The search determines the biaxial strain in the (110) plane at which the density of TlCuSe2 (I-42d) reaches 7.155 g/cm³ to within 0.009 g/cm³, using PBEsol calculations in GPAW. The computed data cover only the settings -2.25, -1.5, -0.75 and 0 %.

The first run, at 0 %, gives 7.036 g/cm³.

With the current value too low, the search moves to -0.75 %, because stretching a crystal usually lowers its density. This setting gives 7.093 g/cm³.

A straight line through the last two runs reaches the target at about -1.57 %, and the nearest available setting, -1.5 %, gives 7.149 g/cm³.

The target of 7.155 g/cm³ is thus met within the tolerance.